Task: find which of 9 crystals that contain indium has a minimum direct gap of 1.645 eV, within 0.050 eV. The minimum direct gap is calculated for one candidate at a time with HISS in the unnamed plane-wave code. Earlier calculations give the mean nearest-neighbour distance of each candidate:

| candidate | structure | mean nearest-neighbour distance (Å) |
|---|---|---|
| GaIn6As7 | R3 | 2.5611 |
| LuIn3C3 | P6_3/mmc | 2.2812 |
| AlGa4InN6 | Cmmm | 2.0571 |
| GaIn6P7 | R3 | 2.4728 |
| ScIn3C3 | P6_3/mmc | 2.2546 |
| GaIn6Sb7 | R3 | 2.7537 |
| YIn3C3 | P6_3/mmc | 2.2956 |
| In6BSb7 | R3 | 2.6165 |
| AlIn6Sb7 | R3 | 2.7596 |

Earlier results for crystals that contain indium indicate that those with a larger mean nearest-neighbour distance mostly have a smaller minimum direct gap, and the search uses this. The first candidate is GaIn6As7, with a minimum direct gap of 0.919 eV. Since the value is too low, the next candidate is YIn3C3, whose mean nearest-neighbour distance is smaller (2.2956 Å). Result: 1.619 eV. With this crystal the target 1.645 eV is met, and the search ends after two runs.